Problem: for KY2AgO4 (C2/m), which biaxial strain in the (010) plane brings the mean nearest-neighbour distance to 2.340 Å within 0.001 Å? Each trial is a PET-MAD-S 1.6 calculation in UPET 0.3.1. We may compute the crystal at -2.4, -1.6, -0.8 and 0 % and at no other setting.

The first run, at 0 %, gives 2.368 Å. So far the result is too high, and stretching a crystal usually moves its atoms apart. This points to -0.8 %, which gives 2.361 Å.

The last step pointed the right way but stopped short. At -1.6 %, further on, the result is 2.352 Å. The last two runs, joined by a straight line, meet the target at about -2.67 %. At -2.4 %, the nearest setting, the result is 2.340 Å. Close enough to 2.340 Å, within the tolerance. Done.